We run CP2K with PBE at several values of the thickness of a hydrogen-capped film with (111) faces until the electron affinity of Si (diamond) lies within 0.020 eV of 3.671 eV. The structures come from a prior relaxation with PBEsol. The setup permits runs at 6.3, 9.4, 12.5 and 15.7 Å. No intermediate or further settings enter the calculation.

At 15.7 Å, the first calculation yields 3.731 eV.

The first run uses the outermost setting and returns a value that is too high, so every remaining candidate lies on one side of it. The next run uses 9.4 Å and gives 3.578 eV.

The runs at 9.4 Å and 15.7 Å enclose the target. We place the next run at 12.5 Å and get 3.673 eV.

With this result inside the tolerance around the target of 3.671 eV, the search concludes after three runs.